This search looks for the pressure giving ZrN (rock salt) a Drude plasma energy of 8.816 eV, with a tolerance of 0.009 eV. Each run is a PBE calculation in VASP. Worth bearing in mind that runs are limited to 0, 2.5, 5 and 7.5 GPa.

At 0 GPa the calculation returns 8.688 eV.

Value too low on the first run, at the limit of the range. With only one side left to try, 2.5 GPa is the obvious next step. It returns 8.752 eV.

The last two runs, joined by a straight line, point to roughly 5.0 GPa. Running at 5 GPa, the nearest available, gives 8.812 eV.

That is within the tolerance of the target, so the search stops here after three runs.